Searching over biaxial strain in the (0001) plane for a target maximum zone-centre phonon frequency without LO shift in ZnS (wurtzite)

The task is to find the biaxial strain in the (0001) plane at which ZnS (wurtzite) has a maximum zone-centre phonon frequency without LO shift of 471.21 cm⁻¹. A result within 0.40 cm⁻¹ counts. We use Stillinger-Weber in LAMMPS 22 Jul 2025. Our choice is limited to 0, +0.75, +1.5 and +2.25 %. Any other setting is outside what we can compute.

Run one, at 0 %, gives 473.46 cm⁻¹. We started at the extreme setting. The value was too high. So we can only move in one direction, and +1.5 % comes next. It gives 468.23 cm⁻¹. Fit a straight line to the last two points. The target falls at roughly +0.65 %. So we run at +0.75 %, the nearest setting. We get 471.14 cm⁻¹. The result lies within the tolerance. The search is over after three runs.

All runs are collected in the following table. They appear in the order in which they were done.

| strain (%) | max. phonon at Γ, no LO shift (cm⁻¹) |
|---|---|
| 0 | 473.46 |
| 1.5 | 468.23 |
| 0.75 | 471.14 |